Candidates among crystals of two elements for a wanted density

Here is how I searched 11 crystals of two elements for a density of 4.78 g/cm³, within 0.40 g/cm³. The runs used PBE in GPAW 26.7.0, one candidate at a time.

Here are the candidates with their known mean atomic masses:

| candidate | mean atomic mass (u) |
|---|---|
| CdCu5 (P6/mmm) | 71.7 |
| SiPb (wurtzite) | 117.6 |
| TaCu (R-3m) | 122.2 |
| Si3C (P-4m2) | 24.1 |
| AlPd3 (Cu3Au type) | 86.6 |
| SrF2 (fluorite) | 41.9 |
| TaN (I4_1md) | 97.5 |
| GaC (P6_3/mmc) | 40.9 |
| ZnCd2 (I4/mmm) | 96.7 |
| BaF2 (fluorite) | 58.4 |
| NiB (Cmcm) | 34.8 |

Earlier results for crystals of two elements show that those with a higher mean atomic mass mostly have a higher density. I used that to pick the next candidate.

The first run was for TaCu. It gave a density of 12.89 g/cm³. Too high. Next was SrF2, with a lower mean atomic mass of 41.9 u. The result was 4.14 g/cm³. That falls short. A crystal with a higher mean atomic mass should help, so I ran BaF2, whose mean atomic mass is 58.4 u. It gave 4.73 g/cm³. That matches 4.78 g/cm³ within the tolerance. This is the one. It took three runs.